# Electron affinity of TiZnO3 (R-3) as a function of thickness of a film with (0001) faces

Target: an electron affinity of 3.370 eV (tolerance 0.003 eV) for TiZnO3 (R-3), adjusted through the thickness of a film with (0001) faces. Method: PBEsol, GPAW 26.7.0. The computed settings are restricted to 4.6, 9.2, 13.8 and 18.4 Å.

The search starts at 4.6 Å, with a result of 3.288 eV.

An end setting was used first and its value is too low. Only one side is left to search, and 9.2 Å comes next, with 3.361 eV.

The last step went in the right direction but not far enough, so the next run was made further on, at 18.4 Å. It gives 3.379 eV.

The target lies between the results at 9.2 Å and 18.4 Å, so the next run was made at 13.8 Å, which gives 3.369 eV.

The deviation from the target of 3.370 eV is within the tolerance, and the search ends after four runs.

The runs are collected below in the order in which they were made.

| thickness (Å) | electron affinity (eV) |
|---|---|
| 4.6 | 3.288 |
| 9.2 | 3.361 |
| 18.4 | 3.379 |
| 13.8 | 3.369 |